Which pressure gives SiGeO4 (P-3m1) the band gap we want

At what pressure does the band gap of SiGeO4 (P-3m1) come to 6.06 eV (within 0.02 eV)? To find out, we ran HSE06@PBE calculations in GPAW 26.7.0. Before these calculations, all structures were relaxed with PBE. Only a fixed set of settings is available for runs, namely 0, 2, 4 and 6 GPa.

At 0 GPa, the first calculation gives 5.62 eV.

With the first run at one end of the range and its value too low, the remaining choices all lie on one side. Running 4 GPa gives 5.94 eV.

A straight line through the last two runs reaches the target at about 5.5 GPa. The nearest available setting is 6 GPa, which gives 6.07 eV.

The target of 6.06 eV is met within the tolerance, and the search ends here.

For reference, this is the full list of runs, oldest first:

| pressure (GPa) | band gap (eV) |
|---|---|
| 0 | 5.62 |
| 4 | 5.94 |
| 6 | 6.07 |